# Finding a given elastic constant C44 among crystals that contain indium

To find which of 14 crystals that contain indium comes within 3.0 GPa of an elastic constant C44 of 85.8 GPa, I ran MACE-MPA-0+D3(BJ) in MACE for one candidate at a time.

The formation energy for each candidate, from earlier calculations:

```
candidate,structure,formation energy (eV/atom)
AlGaIn3Sb5,R3m,-0.05
InP,zinc blende,-0.18
InO,I4/mmm,-1.45
GaIn3Te2SeS,P3m1,-0.39
Y2GaInS6,P-6m2,-1.37
Y2GaInSe6,P-6m2,-1.12
ScInO3,R32,-2.76
Y2GaInO6,P-6m2,-2.86
GaIn3Sb2As2,P-4m2,-0.12
Al2GaInSe6,P-6m2,-0.43
InAs,wurtzite,-0.19
Al2GaInO6,P-3m1,-2.55
Sc4Al2GaInO12,R3,-3.14
Ga2In2TeSe3,P3m1,-0.46
```

Earlier results for crystals that contain indium show that those with a higher formation energy mostly have a lower elastic constant C44. I used this to choose the candidates. I started with ScInO3. Its elastic constant C44 comes out as 70.8 GPa. The result is below the target, so I took Sc4Al2GaInO12, with a lower formation energy of −3.14 eV/atom. It gives 88.1 GPa. Sc4Al2GaInO12 meets the target with 88.1 GPa, after two runs.